The question is which of 10 crystals of space group P31m has a transverse speed of sound of 5.294 km/s, within 0.100 km/s. The transverse speed of sound is calculated for one candidate at a time with PET-OMat-S in UPET. For all candidates the mean atomic mass is known in advance:

| candidate | mean atomic mass (u) |
|---|---|
| MgCd3Cu2O6 | 48.72 |
| Si5SnC6 | 27.60 |
| Ga6AsN5 | 46.94 |
| ZnHg8Te6S3 | 140.66 |
| Al3Ga3As2PN3 | 42.75 |
| SiGe5C6 | 38.61 |
| Al2GaIn3N6 | 46.02 |
| Ni2Cu3PtIr3 | 119.97 |
| Zn3SiGe2C3S3 | 41.81 |
| AlIn5N6 | 57.09 |

For crystals of space group P31m, those whose mean atomic mass is higher have mostly had a transverse speed of sound that is lower, according to earlier results. That guides which candidate comes next.

The first candidate is Al2GaIn3N6, and its transverse speed of sound comes out as 3.709 km/s. The result is below the target. I turn to a crystal with a lower mean atomic mass, Si5SnC6 (27.60 u), which gives 6.268 km/s. The last two results, on a straight line, call for a mean atomic mass near 34.61 u. SiGe5C6 comes closest with 38.61 u and gives 5.227 km/s. The search is complete after three runs, since this crystal is the one that was looked for.